Which strain along [1-100] under uniaxial stress puts the density of ZrW5N6 (P-31m) at 14.809 g/cm³, within 0.006 g/cm³? Calculations with PET-OMAD-S in UPET settle it. Runs are only available at -1, -0.5, 0, +0.5 and +1 %.

A first run at 0 % gives 14.750 g/cm³.

So far the result is too low. Because stretching a crystal usually lowers its density, the setting moves to -1 %, which gives 14.813 g/cm³.

That is close enough, so the search stops after two runs.

Between the runs, exactly 14.809 g/cm³ corresponds to about -0.937 % by interpolation.